**Setting the mean nearest-neighbour distance of Al2GaInSb3As (Pm) by adjustment of strain along [010] under uniaxial stress**

This memo describes a search for the strain along [010] under uniaxial stress at which Al2GaInSb3As (Pm) has a mean nearest-neighbour distance of 2.582 Å, with a tolerance of 0.001 Å. The calculations use PBEsol in VASP 6.6.1. Calculations are available only at the following settings: -2, -1, 0, +1 and +2 %.

The search begins at -1 %, which gives 2.585 Å. At this stage the result is too high. It is known that stretching a crystal usually moves its atoms apart. The search therefore moves to -2 %, where the value is 2.582 Å. This satisfies the tolerance, and the search is concluded.